Finding the biaxial strain in the (0001) plane that gives Mg2ZnO3 (P-3m1) a chosen mean nearest-neighbour distance

The aim is to find the biaxial strain in the (0001) plane at which the mean nearest-neighbour distance of Mg2ZnO3 (P-3m1) reaches 2.092 Å, within 0.002 Å. Calculations with rigid-ion Morse in LAMMPS answer this. Only the settings -2.4, -1.2, 0, +1.2 and +2.4 % are accessible in the calculations.

A first calculation is made at 0 %. It yields 2.104 Å.

The value obtained so far was too high. It is known that stretching a crystal usually moves its atoms apart. The next run therefore used −1.2 %, on the side this points to. It gave 2.093 Å. This result lies within the tolerance, so the search ends here.